The density of Hf3VS8 (P2/m) should come to 5.80 g/cm³, within 0.01 g/cm³. Calculations in GPAW with PBE+D3(BJ) show at which strain along [010] under uniaxial stress this happens. Runs are possible only at -2, -1, 0, +1 and +2 %.

At 0 %, the first result is 5.73 g/cm³. The current result is too low. It is known that stretching a crystal usually lowers its density. This points to -1 %, which gives 5.76 g/cm³. A straight line through the last two results puts the target at roughly -2.3 %. At -2 %, the nearest setting available, the value is 5.80 g/cm³. This lies within the tolerance, so the search ends after three runs.